Searching crystals that contain tellurium for a wanted minimum direct gap

This entry follows a search among 13 crystals that contain tellurium for a minimum direct gap of 4.9 eV, to within 0.2 eV. Each candidate was calculated in turn with HSE06 in the unnamed code. Be aware that the structures were not relaxed with the same method. The relaxation was done earlier with PBE.

For each candidate the mean atomic mass is already known. It is listed here.

| candidate | structure | mean atomic mass (u) |
|---|---|---|
| ZnHg2Te3 | C2 | 142 |
| Pb3Te2S | P-3m1 | 151 |
| Mg3TeS2 | P3m1 | 44 |
| ZnHgTeS | P-4m2 | 106 |
| Li2CdSiTe4 | I-4 | 83 |
| Zn3Cd2Te3Se2 | R3m | 96 |
| Sn4PbTe2S3 | R3m | 103 |
| Cd5Te4Se | R3m | 115 |
| Sc2GeTe2S2 | Imm2 | 69 |
| ZnHgTeSe | R3m | 118 |
| CdHgTeS | P-4m2 | 118 |
| Ca2MgTeO6 | Fm-3m | 33 |
| Ba2CaTeO6 | I4/m | 54 |

Within crystals that contain tellurium, the mean atomic mass and the minimum direct gap have mostly moved in opposite directions in earlier results: a higher mean atomic mass, a smaller minimum direct gap. That helps decide where to look.

The first candidate is ZnHg2Te3, whose minimum direct gap comes out at 1.5 eV. Since the value is too low, the next candidate should have a lower mean atomic mass. That is Ba2CaTeO6, at 54 u, and it yields 4.8 eV. That matches the target of 4.9 eV, and the search ends with this crystal.